The biaxial strain in the (100) plane is sought at which the mean nearest-neighbour distance of NiPtSiGe (Pm) reaches 2.366 Å, within 0.001 Å. This is answered by calculations with PBEsol in VASP. Only the settings 0, +1, +2 and +3 % are available for runs.

First, 0 % is tried. It gives 2.354 Å. +2 % is chosen next. The reason is that the current value is too low and stretching a crystal usually moves its atoms apart. The run at +2 % gives 2.366 Å. This is within the tolerance, and the search ends.